**Which of the crystals that contain phosphorus has the wanted Debye temperature?**

In this part we want to find which of 11 crystals that contain phosphorus has a Debye temperature of 536 K, within 20 K. The Debye temperature is calculated for one candidate at a time with r2SCAN+D3(BJ)-ATM in the unnamed code. We already have the mean atomic mass for all candidates. It is given in the following table.

```json
[
  {"candidate": "GaIn3As3P (Amm2)", "mean atomic mass (u)": 83.7},
  {"candidate": "GaBPN (P3m1)", "mean atomic mass (u)": 31.4},
  {"candidate": "AlGaAsP (I2_12_12_1)", "mean atomic mass (u)": 50.7},
  {"candidate": "InP (zinc blende)", "mean atomic mass (u)": 72.9},
  {"candidate": "AlBPN (P3m1)", "mean atomic mass (u)": 20.7},
  {"candidate": "In4SbP3 (P-43m)", "mean atomic mass (u)": 84.2},
  {"candidate": "In4SbAsP2 (Pmm2)", "mean atomic mass (u)": 89.7},
  {"candidate": "Al3AsP2 (Imm2)", "mean atomic mass (u)": 36.3},
  {"candidate": "Al2InSbP2 (P3m1)", "mean atomic mass (u)": 58.7},
  {"candidate": "InBPN (P3m1)", "mean atomic mass (u)": 42.7},
  {"candidate": "In2SbP (P-4m2)", "mean atomic mass (u)": 95.6}
]
```

To pick candidates, we used a trend from earlier results for crystals that contain phosphorus. There, a higher mean atomic mass mostly comes with a lower Debye temperature. For InP, our first candidate, we get a Debye temperature of 304 K. The value is below the target, so we picked AlGaAsP, which has a lower mean atomic mass (50.7 u). Its result is 427 K. Following a straight line through the last two points, the target should be at a mean atomic mass of roughly 31.0 u. GaBPN (31.4 u) is the closest remaining candidate, and it gives 780 K. From a straight line through the last two results, the target lies at a mean atomic mass of about 44.7 u. The nearest candidate left is InBPN, with 42.7 u, giving 545 K. So this is the crystal we were looking for.